### Finding the pressure that gives Cu5Au5Sn2 (P2) the wanted lattice parameter c

The question is at which pressure the lattice parameter c of Cu5Au5Sn2 (P2) reaches 7.394 Å, within 0.008 Å. I answered it with HSEsol calculations in the unnamed plane-wave code. Only 0, 2.5, 5, 7.5 and 10 GPa are available as settings for the runs, so intermediate values can't be checked directly.

The first run, at 7.5 GPa, gives 7.316 Å.

As the value is too low and pressure usually shortens the lattice parameters, the search shifts to 2.5 GPa. That run gave 7.391 Å.

That sits within the tolerance of the target, so no further runs are needed. Total: two runs.